## Finding the pressure at which Tl3AsS3 (R3m) has the desired density

The aim is to find the pressure at which the density of Tl3AsS3 (R3m) comes to 7.54 g/cm³, within 0.02 g/cm³. Calculations with PET-OMAD-S in UPET are used for this. The runs are restricted to the settings 0, 0.5, 1 and 1.5 GPa. Intermediate values cannot be computed.

A first run is made at 0 GPa. It gives 7.28 g/cm³. As pressure raises the density, and the present result is too low, the setting 1 GPa lies on the appropriate side. Its run gives 7.55 g/cm³. This agrees with the target of 7.54 g/cm³ within the tolerance. The search stops. For exactly 7.54 g/cm³, interpolation between the runs gives a setting of about 0.963 GPa.